Searching point defects in crystals that contain silicon for a target maximum gap near the Fermi level

One at a time, 10 point defects in crystals that contain silicon are calculated with r2SCAN in the unnamed plane-wave code until one shows a maximum gap near the Fermi level of 4.56 eV, within 0.20 eV. For each candidate, earlier calculations give the distance to the site's neighbours shown in the table.

```
candidate  crystal structure                      defect  mean distance to neighbours (Å)
Si5Ge7                    C2  Bi-doped, cell of 36 atoms                             2.70
SnSiO4                  Cmmm  Nb-doped, cell of 24 atoms                             2.03
SiGe5AsP5                  –                10% S, sheet                             2.33
Si3N4                   P31c  Mg-doped, cell of 28 atoms                             1.97
Si2GeO6                   C2                      25% Ga                             1.82
Si2GeN4                 Imma   S-doped, cell of 28 atoms                             2.21
SiO2                   I-42d                    6.25% Li                             1.83
MgCu2SiS4             Pmn2_1  Cl-doped, cell of 32 atoms                             2.53
SiBiTe3                    –             16.7% Sn, sheet                             3.12
MgSiN2                Pna2_1  Sb-doped, cell of 32 atoms                             2.41
```

Earlier results for point defects in crystals that contain silicon show that those with a larger distance to the site's neighbours mostly have a smaller maximum gap near the Fermi level, which guides the choice among these candidates.

1. The first candidate is S-doped Si2GeN4, and its maximum gap near the Fermi level comes out as 1.53 eV.
2. Too low a result calls for a smaller distance to the site's neighbours, and Si2GeO6 with 25% Ga, with 1.82 Å, gives 4.81 eV.
3. Linear estimation from the last two results suggests a distance to the site's neighbours of about 1.85 Å. Nearest among those left is SiO2 with 6.25% Li, with 1.83 Å, which gives 4.87 eV.
4. Against expectation, SiO2 with 6.25% Li led away from the target, so factors besides the distance to the site's neighbours matter. The search continues nonetheless. With the result above the target, Mg-doped Si3N4 is chosen for its larger distance to the site's neighbours of 1.97 Å. It gives 4.65 eV.

Since this is within the tolerance of the target value, this crystal is the one that was looked for, found after four runs.